Finding a crystal with a target ionisation energy among films that contain germanium

The task is to find an ionisation energy of 6.5 eV, within 0.1 eV, among 9 films that contain germanium. Candidates are calculated one at a time using PBE in VASP 6.6.1. Before these calculations, all structures were relaxed with a different method, LDA. The table lists the band gap for each candidate, taken from earlier calculations.

\begin{tabular}{lrrr}
\hline
candidate & crystal structure & film & band gap (eV) \\
\hline
SiGe2Sn(11-20) & P3m1 & 8.2 Å, H-capped & 1.280 \\
Cs2GeCl6(111) & Fm-3m & 22.8 Å & 2.204 \\
Ge2SiN4(010) & P2\_1/m & 7.5 Å & 1.017 \\
Si2Ge3Sn(11-20) & P3m1 & 8.0 Å, H-capped & 1.163 \\
Ge5Te4S(010) & Cm & 8.1 Å & 0.586 \\
Zn2GeS4(101) & I-42m & 14.0 Å & 2.573 \\
MgGeO3(11-20) & R-3 & 7.4 Å & 2.801 \\
Ge2SnTe2Se(11-20) & P3m1 & 4.1 Å & 0.642 \\
GeO2(0001) & P3\_121 & 9.4 Å & 2.971 \\
\hline
\end{tabular}

The choice is guided by earlier results for films that contain germanium: where the band gap is larger, the ionisation energy is mostly higher as well.

The calculation for Ge5Te4S(010), the first candidate, yields an ionisation energy of 4.6 eV. This is too low, so the next candidate has a larger band gap: Cs2GeCl6(111), with 2.204 eV. It gives 6.5 eV. With this, the crystal that was looked for is found.